## Tuning the lattice parameter c of SiGe3O8 (Pmmm) by share of Ge replaced by Sn

We searched for the share of Ge replaced by Sn that brings the lattice parameter c of SiGe3O8 (Pmmm) to 6.562 Å within 0.020 Å, calculating each setting with rigid-ion Morse in LAMMPS 22 Jul 2025. The available runs are restricted to 0, 33.3, 66.7 and 100 %, and intermediate settings were not computed.

We started at 100 %, which gives 6.648 Å. With the first run at an extreme setting giving too high a value, there was only one way to go, and 66.7 % was run next, giving 6.555 Å.

With this the target of 6.562 Å is met within the tolerance, and the search is complete. An interpolation between the runs puts the point of exactly 6.562 Å near 69.2 %.